### Search over share of Mg replaced by Zn for a prescribed density in MgO (rock salt)

Target: a density of 5.324 g/cm³ (tolerance 0.200 g/cm³) for MgO (rock salt), adjusted through the share of Mg replaced by Zn. Method: PBEsol, the unnamed code. The computed settings are restricted to 0, 25, 50, 75 and 100 %.

At 25 %, the first calculation yields 4.442 g/cm³. The result lies below the target. A second run at 75 %, needed to establish the direction, gives 6.136 g/cm³. A linear estimate based on the last two runs gives about 51 %. Of the available settings, 50 % is closest. It yields 5.295 g/cm³. The deviation from the target of 5.324 g/cm³ is within the tolerance, and the search ends after three runs.